A search over crystals that contain oxygen for a given band gap

Among 14 crystals that contain oxygen, I looked for one with a band gap of 1.5 eV to within 0.2 eV. The calculations were done with PBE+D3(BJ) in GPAW, one candidate at a time. These values were computed on structures that had already been relaxed with PBEsol. Here are the candidates with their mean atomic masses, which are known in advance:

| candidate | mean atomic mass (u) |
|---|---|
| SiGe3O8 (Cmmm) | 31.2 |
| Cd2Hg2SO3 (P4/mmm) | 88.3 |
| AlInO3 (R32) | 38.0 |
| Al3GaO6 (R32) | 24.7 |
| MgZnGeSnO6 (R3) | 37.7 |
| ZnCdC2O6 (R-3) | 29.8 |
| ZnAl2O4 (spinel) | 26.2 |
| SrBiIO2 (Cmcm) | 91.1 |
| Cu3AgO2 (R-3m) | 55.1 |
| MgAlGa3CdO8 (R3m) | 35.8 |
| ZnHgO2 (P3m1) | 74.5 |
| SiGeSn2O8 (I-4) | 38.8 |
| Cu3AuO2 (R-3m) | 69.9 |
| MgAl2O4 (spinel) | 20.3 |

What helps here is that, for crystals that contain oxygen, earlier results show a higher mean atomic mass mostly going with a smaller band gap. I picked candidates on that basis.

1. The first candidate was MgZnGeSnO6, with a band gap of 2.4 eV.
2. The value is too high, so the next choice was Cu3AgO2, whose mean atomic mass is higher at 55.1 u. It came out at 0.7 eV.
3. A straight line through the last two results puts the target at a mean atomic mass of about 46.9 u. Of the candidates left, SiGeSn2O8 comes nearest, at 38.8 u, and it gave 1.5 eV.

That matches the target of 1.5 eV within the tolerance, so this is the crystal I was looking for. It took three runs to find it.